We look for a crystal with a minimum direct gap of 3.265 eV, within 0.200 eV. There are 15 crystals of two elements to choose from. Each candidate is calculated on its own, with PBE+D4 in CP2K 2026.2. Earlier calculations provide one more number per candidate, the volume per atom. See the table.

| candidate | volume per atom (Å³) |
|---|---|
| InSe (R3m) | 29.38 |
| BP (wurtzite) | 11.36 |
| InSe (P6_3/mmc) | 29.69 |
| K3Sb (Fm-3m) | 38.38 |
| SrO (NiAs type) | 17.32 |
| ZnTe (R3m) | 28.64 |
| Li2S (antifluorite) | 14.93 |
| ZnF2 (rutile) | 12.07 |
| GaSe (P-6m2) | 24.28 |
| SiO2 (P3_221) | 12.27 |
| Li2O (antifluorite) | 8.09 |
| Li2Se (antifluorite) | 17.46 |
| K2Te (antifluorite) | 45.85 |
| CdSe (wurtzite) | 28.92 |
| CdSe (zinc blende) | 28.88 |

Earlier results for crystals of two elements show a pattern. Those with a larger volume per atom mostly have a smaller minimum direct gap. This guides our choice.

For Li2S, the first candidate, the minimum direct gap is 4.399 eV. The value is above the target. So the next crystal should have a larger volume per atom. GaSe has 24.28 Å³, and it gives 0.759 eV. From the last two points, a straight line suggests a volume per atom near 17.84 Å³. We take Li2Se, which has 17.46 Å³. The result is 3.490 eV. The search ends here without a match. From the results so far and the search rule, the wanted crystal should have a volume per atom between 17.46 Å³ and 24.28 Å³. No untried candidate lies in that range. The closest result was for Li2Se, with 3.490 eV.